Finding the right maximum zone-centre phonon frequency without LO shift among crystals of three elements

We look for a crystal with a maximum zone-centre phonon frequency without LO shift of 273.05 cm⁻¹, within 30.00 cm⁻¹, among 11 crystals of three elements, calculating one candidate after another with PBE in VASP.

The mean nearest-neighbour distance of every candidate is known from earlier calculations and is listed here.

| candidate | mean nearest-neighbour distance (Å) |
|---|---|
| Ga4InN5 (R3m) | 1.9777 |
| CdSiO3 (R-3c) | 1.9207 |
| CdCu2Sn (P-6m2) | 2.6111 |
| Al2CuAg (Cm) | 2.6574 |
| Fe2CoNi (Pmmm) | 2.5091 |
| Si3PbC4 (P3m1) | 1.9223 |
| MnHgS2 (P3m1) | 2.4585 |
| PbTiO3 (cubic perovskite) | 2.1488 |
| CsCu2I3 (Cmcm) | 2.8560 |
| TaCu2Ru (P4/mmm) | 2.6162 |
| Cs3Br2Cl (P-6m2) | 3.6294 |

Among crystals of three elements, a larger mean nearest-neighbour distance has usually gone together with a lower maximum zone-centre phonon frequency without LO shift. That pattern steers the search.

The search opens with Cs3Br2Cl, and the result is 119.82 cm⁻¹. The result falls short, pointing to a crystal with a smaller mean nearest-neighbour distance. We take CsCu2I3, at 2.8560 Å, and obtain 142.62 cm⁻¹. Too low, so we turn to a smaller mean nearest-neighbour distance, choosing CdCu2Sn (2.6111 Å), which gives 224.60 cm⁻¹. Joining the last two results with a straight line gives a mean nearest-neighbour distance of about 2.4664 Å for the target, and among the remaining crystals MnHgS2 (2.4585 Å) lies nearest. Its result is 282.11 cm⁻¹. That settles it: this is the crystal that meets the target of 273.05 cm⁻¹.